## Which biaxial strain in the (100) plane gives Hg4PbS5 (Imm2) the wanted volume per atom

Target: a volume per atom of 28.86 Å³, within 0.05 Å³, for Hg4PbS5 (Imm2). Setting varied: biaxial strain in the (100) plane. Method: PBE in VASP 6.6.1. No setting other than -2, -1, 0, +1 and +2 % can be run.

The search starts at -2 %, which gives 28.15 Å³. The value so far is too low. Since stretching a crystal usually gives it more volume, the next run uses 0 %, which gives 28.69 Å³.

A straight line through the two latest results meets the target near +0.6 %, so the next run uses +1 % and gives 28.96 Å³. The search ends without a match. The neighbouring settings 0 % and +1 % give results on either side of 28.86 Å³, both outside the tolerance. +1 % comes closest, with 28.96 Å³. Linear interpolation puts the target at about +0.6 %.